At which uniaxial strain along z does the energy above the undeformed crystal of Zr (hcp) reach 4.8 meV/atom, within 0.5 meV/atom? We answer this with r2SCAN calculations in the unnamed code. The settings available for the runs are +0.5, +1, +1.5, +2, +2.5 and +3 %, and no others.

The first run, at +0.5 %, gives 0.3 meV/atom.

Because the energy rises as the crystal is deformed further and the current value is too low, the next setting to try is +1.5 %. This yields 2.7 meV/atom.

The step helped but was too small. A run further along, at +2 %, gives 4.7 meV/atom.

This is within the tolerance, so the search ends here.